The strain normal to the plane of AlGa2As3 (Imm2) is to be brought to -2.347 %, within 0.200 %, by adjusting the biaxial strain in the (001) plane. All runs use SevenNet-l3i5 in SevenNet 0.13.0. Results can be obtained at -2, -1, +1 and +2 %. Intermediate or additional settings are not available.

The run at -1 % returns 1.067 %.

At this stage the result is too high. It is known that a crystal that is stretched in a plane usually gets thinner across it. The search therefore moves to +1 %, where the value is -1.092 %.

A linear estimate from the last two results places the target near +2.2 %. At +2 %, the closest setting available, the value is -2.213 %.

This lies within the tolerance, and the search ends here.